One at a time, candidates from 14 single layers are calculated with PBEsol+D3 in GPAW 26.7.0, until one shows an electron affinity of 2.34 eV within 0.10 eV. All structures used here had previously been relaxed with PBE+D3(BJ). The following values of band gap come from earlier calculations on the candidates.

| candidate | band gap (eV) |
|---|---|
| Mg2BrCl3 | 5.5 |
| SnO | 3.0 |
| CdHgBr4 | 2.3 |
| Bi2TeSe2 | 1.1 |
| In2PBr | 0.2 |
| InClO | 2.6 |
| Sb2Te2Se | 0.7 |
| InBiSe3 | 0.6 |
| Ga3SeS2 | 2.2 |
| SnS2 | 1.5 |
| Mg2SnBr6 | 2.8 |
| InBr3 | 2.9 |
| InTe | 1.6 |
| Mg2H2O3 | 2.8 |

In earlier results for single layers, band gap and electron affinity have mostly moved in opposite directions, a larger band gap going with a smaller electron affinity. This helps decide which candidate to try. For the first candidate, InBiSe3, the result is 5.14 eV. Too high, so SnO is tried next, with a larger band gap of 3.0 eV. Its result is 2.28 eV. This is the crystal the search was looking for, found after two runs.